# Picking a candidate from crystals of space group C2/m by net spin moment per atom

Which of these 12 crystals of space group C2/m has a net spin moment per atom of 0.721 μB, to within 0.060 μB? We find out by calculating candidates one after another with r2SCAN in VASP 6.6.1. Before these calculations, the structures were relaxed with a different method, PBE. The density of states near the Fermi level for each candidate is already known from earlier calculations:

<table>
<tr><th>candidate</th><th>DOS within 0.2 eV of the Fermi level (states/eV per atom)</th></tr>
<tr><td>FeNi3</td><td>1.00</td></tr>
<tr><td>Ni4Pt3</td><td>0.99</td></tr>
<tr><td>Co2IrRu</td><td>1.11</td></tr>
<tr><td>Sc2CoRuO6</td><td>0.35</td></tr>
<tr><td>Mg2FeB6</td><td>0.28</td></tr>
<tr><td>CoPd</td><td>0.89</td></tr>
<tr><td>Mn4AlGaP4</td><td>0.59</td></tr>
<tr><td>Co2Cu4Ag</td><td>0.54</td></tr>
<tr><td>FeCo3</td><td>0.69</td></tr>
<tr><td>FeRuBi2O6</td><td>0.36</td></tr>
<tr><td>Fe3CoNi2</td><td>0.82</td></tr>
<tr><td>ZrHf2CrC4</td><td>0.27</td></tr>
</table>

Among crystals of space group C2/m, those with a higher density of states near the Fermi level mostly have a larger net spin moment per atom as well, judging by earlier results. That shapes which candidate we try.

Starting with Mg2FeB6, we get a net spin moment per atom of 0.302 μB. We fell short, so the next pick has a higher density of states near the Fermi level. That is Co2Cu4Ag, with 0.54 states/eV per atom, giving 0.535 μB. The straight line through the two most recent results hits the target at about 0.75 states/eV per atom in density of states near the Fermi level. Nearest remaining is FeCo3, at 0.69 states/eV per atom, giving 2.033 μB. Linear estimate from the last two results: a density of states near the Fermi level of about 0.56 states/eV per atom. Among the candidates left, Mn4AlGaP4 is closest (0.59 states/eV per atom) and gives 0.758 μB. That matches the target of 0.721 μB, and the search ends with this crystal.